Let's find the shear strain between [001] and [010] at which the band gap of WMoO6 (Pc) hits 1.696 eV, within 0.004 eV. We use CP2K 2026.2 with PBE for each run. The list of possible settings is short: 0, +1.2, +2.4 and +3.6 %. Nothing outside that list can be run.

At +2.4 %, our first calculation comes out at 1.625 eV.

Too low so far, and one run doesn't tell us the direction. We try 0 % next and get 1.694 eV.

Close enough, so no further runs are needed.